Here the task was to find, among 13 crystals with the rock-salt structure that contain selenium, a crystal with a volume per atom of 22.38 Å³ (tolerance 0.40 Å³). We worked through them one by one with PBEsol calculations in GPAW. For every candidate the mean atomic mass was on hand from the start, listed in the table below.

```
candidate,mean atomic mass (u)
YSe,83.94
VSe,64.96
CuSe,71.26
ScSe,61.96
CdSe,95.69
NiSe,68.83
BiSe,143.98
PtSe,137.03
PdSe,92.70
LuSe,126.97
InSe,96.90
LaSe,108.94
ZnSe,72.18
```

We relied on a trend from earlier results for crystals with the rock-salt structure that contain selenium: a higher mean atomic mass mostly came with a larger volume per atom.

Our first calculation was for ZnSe and gave a volume per atom of 18.27 Å³. The value was too low. Next came InSe, a crystal with a higher mean atomic mass (96.90 u), and it gave 24.36 Å³. Joining the last two results with a straight line, we put the target at a mean atomic mass of roughly 88.86 u. We took PdSe, the closest one left at 92.70 u, and got 17.60 Å³. Since the result was below the target, we moved to a higher mean atomic mass and took CdSe (95.69 u), which gave 22.19 Å³. That matched 22.38 Å³, which made this the crystal we had been after.